Among 14 crystals of space group I4mm that contain silicon, I look for a formation energy of −0.2067 eV/atom within 0.0200 eV/atom. Each candidate is calculated in turn with PBE in Quantum ESPRESSO 7.5. The volume per atom of each candidate is known from earlier calculations and is listed in the table below.

| candidate | volume per atom (Å³) |
|---|---|
| VMo2Si5Ge | 13.657 |
| VW2Si5Ge | 13.705 |
| LaRhSi3 | 18.154 |
| NiRuSi3 | 12.677 |
| ZrHf2TiCu4Si8 | 15.036 |
| Nb2VSi5Ge | 14.515 |
| TaNbWSi6 | 14.387 |
| CoNiIrSi6 | 13.908 |
| LaRuSi3 | 18.237 |
| CaIrSi3 | 17.578 |
| TaMo3Si4Ge4 | 14.766 |
| VWSi | 13.995 |
| LaIrSi3 | 18.289 |
| ZrIrSi3 | 16.231 |

In earlier results for crystals of space group I4mm that contain silicon, candidates with a larger volume per atom mostly showed a lower formation energy. I choose the next candidate accordingly.

I begin with TaMo3Si4Ge4 and find a formation energy of −0.2705 eV/atom.

Since the value is too low, the next candidate should have a smaller volume per atom. I take VWSi (13.995 Å³), which yields −0.2096 eV/atom.

The value agrees with −0.2067 eV/atom within the tolerance, so this crystal is the answer to the search.